The question is at which biaxial strain in the (0001) plane the band gap of SiO2 (P3_121) reaches 5.96 eV, within 0.01 eV. Calculations with PBE in CP2K 2026.2 answer it. Before these calculations, the structures were relaxed with PBEsol. Values can be obtained at -3, -2, -1 and 0 %, but not in between.

The first run, at 0 %, gives 5.81 eV. Too low a result at the end of the range leaves only one direction open. The first run gave such a result. The next run therefore uses -2 %. It yields 5.91 eV. By a linear estimate from the last two runs, the target lies at about -3.0 %. The next run is at -3 %, the closest setting. It gives 5.96 eV. This lies close enough to the target of 5.96 eV. The search stops after three runs.